### Screening crystals of four elements for a given formation energy

The search looks among 10 crystals of four elements for one with a formation energy of -2.361 eV/atom, within 0.060 eV/atom. Each candidate is calculated in turn with r2SCAN in the unnamed code. For each candidate, the mean nearest-neighbour distance was calculated earlier. These values appear below.

```json
[
  {"candidate": "BaPdSiGe2", "structure": "I4mm", "mean nearest-neighbour distance (Å)": 2.708},
  {"candidate": "Hf3W3C2N4", "structure": "P321", "mean nearest-neighbour distance (Å)": 2.209},
  {"candidate": "In2Au2SnSb", "structure": "R3m", "mean nearest-neighbour distance (Å)": 2.859},
  {"candidate": "Zn2GaAgS4", "structure": "I-42m", "mean nearest-neighbour distance (Å)": 2.328},
  {"candidate": "LiWSbO6", "structure": "Imma", "mean nearest-neighbour distance (Å)": 1.982},
  {"candidate": "KNaTa2S6", "structure": "P4/mmm", "mean nearest-neighbour distance (Å)": 2.608},
  {"candidate": "Cd6Te3Se2S", "structure": "Cm", "mean nearest-neighbour distance (Å)": 2.669},
  {"candidate": "TaNbW2O8", "structure": "Pm", "mean nearest-neighbour distance (Å)": 1.981},
  {"candidate": "AlCd2AgO4", "structure": "I-42m", "mean nearest-neighbour distance (Å)": 1.950},
  {"candidate": "SrCdPF", "structure": "P4/nmm", "mean nearest-neighbour distance (Å)": 2.594}
]
```

Earlier results for crystals of four elements show that those with a larger mean nearest-neighbour distance mostly have a higher formation energy. This trend guided the choice of candidates.

The first calculation, for BaPdSiGe2, gives -0.550 eV/atom.

This lies above the target. A smaller mean nearest-neighbour distance is needed. TaNbW2O8 has 1.981 Å and gives -2.373 eV/atom.

The crystal meets the condition. The search took two runs.